Screening sheets that contain titanium for a prescribed energy above the bulk

To identify which of 9 sheets that contain titanium has an energy above the bulk of 0.45 J/m² within 0.01 J/m², we compute the energy above the bulk of individual candidates sequentially with MACE-MPA-0+D3(BJ) in MACE. The following table gives the layer spacing of the candidates, taken from previous calculations.

```
candidate	form	layer spacing (Å)
Hf2TiS6	2 layers	5.67
Hf2TiSe3S3	2 layers	5.84
TiS5	2 layers	6.54
HfTiS4	2 layers	5.69
Ti2Sn3S10	2 layers	5.52
TiZnCl2O2	3 layers	8.30
ZrTiSn2S8	2 layers	5.56
ZrHf2Ti2S10	2 layers	5.70
TiSn2S6	2 layers	5.47
```

As earlier results for sheets that contain titanium show, candidates whose layer spacing is larger usually have an energy above the bulk that is lower. The search is steered by this trend. The initial candidate, TiZnCl2O2, returns an energy above the bulk of 0.19 J/m². With the result too low, ZrTiSn2S8 is selected for its smaller layer spacing (5.56 Å). Its calculated value is 0.46 J/m². This crystal is therefore the one sought, and the search ends after two runs.